The search covers 10 films with (10-10) faces. Target: an electron affinity of 4.93 eV, within 0.08 eV. Each run is one LDA calculation in SIESTA for one candidate.

We already know the mean nearest-neighbour distance of every candidate from earlier calculations. Here they are.

<table>
<tr><th>candidate</th><th>crystal structure</th><th>film</th><th>mean nearest-neighbour distance (Å)</th></tr>
<tr><td>MgZnSe2(10-10)</td><td>P6_3mc</td><td>7.2 Å</td><td>2.43</td></tr>
<tr><td>ZnSe(10-10)</td><td>–</td><td>10 Å, Se at the surface</td><td>2.41</td></tr>
<tr><td>Zn3TeSe2(10-10)</td><td>–</td><td>10 Å, Te at the surface</td><td>2.46</td></tr>
<tr><td>ZnO(10-10)</td><td>wurtzite</td><td>8.4 Å</td><td>1.89</td></tr>
<tr><td>AlP(10-10)</td><td>wurtzite</td><td>16.7 Å</td><td>2.33</td></tr>
<tr><td>InP(10-10)</td><td>wurtzite</td><td>3.6 Å</td><td>2.49</td></tr>
<tr><td>K2BrCl(10-10)</td><td>R-3m</td><td>7.6 Å</td><td>2.94</td></tr>
<tr><td>Na2LiBi(10-10)</td><td>–</td><td>9 Å, Li at the surface</td><td>2.85</td></tr>
<tr><td>CaMgS2(10-10)</td><td>R-3m</td><td>5.6 Å</td><td>2.53</td></tr>
<tr><td>Al2S3(10-10)</td><td>R-3c</td><td>7.0 Å</td><td>2.26</td></tr>
</table>

We use a trend from earlier results. In films with (10-10) faces, the electron affinity is mostly smaller when the mean nearest-neighbour distance is larger.

1. We start with CaMgS2(10-10). The result is 2.42 eV.
2. Too low. We move to a smaller mean nearest-neighbour distance and pick ZnO(10-10), whose mean nearest-neighbour distance is 1.89 Å. This gives 4.93 eV.

The result is within the tolerance of the target. We have found the crystal.